Which of 14 crystals that contain tantalum has a formation energy of -0.53 eV/atom, within 0.06 eV/atom? We calculate the formation energy for one candidate at a time with PET-OMat-S in UPET.

Earlier calculations give the mean nearest-neighbour distance of every candidate. The values are listed below.

```
candidate,structure,mean nearest-neighbour distance (Å)
TaW2Mo,Ama2,2.6335
Ta2NbV2C5,Immm,2.1640
TaSiGe,Fdd2,2.6037
ZrTi2TaSi4,Pm,2.5186
TaNi2,I4/mmm,2.5954
Ta2Nb2WGe5,R-3m,2.6149
TaSiC,P3_212,2.3095
TaCd3,Cu3Au type,3.0425
TaNb2VN4,P-6m2,2.1861
TiTaMo2Si4,Pmm2,2.5656
HfTaAlN3,P3m1,2.1329
TaMnAlNi,F-43m,2.5909
HfTaSi2,P4/mmm,2.6156
Ta2Se8I,I422,2.5477
```

The search relies on a rule for crystals that contain tantalum. From earlier results, those with a larger mean nearest-neighbour distance mostly show a higher formation energy. First we calculate TiTaMo2Si4. The formation energy is -0.32 eV/atom. Too high. We pick a candidate with a smaller mean nearest-neighbour distance, ZrTi2TaSi4 (2.5186 Å). The result is -0.73 eV/atom. This falls short. The next candidate, Ta2Se8I, has a larger mean nearest-neighbour distance of 2.5477 Å. Its result is -0.55 eV/atom. This is the crystal the search looked for.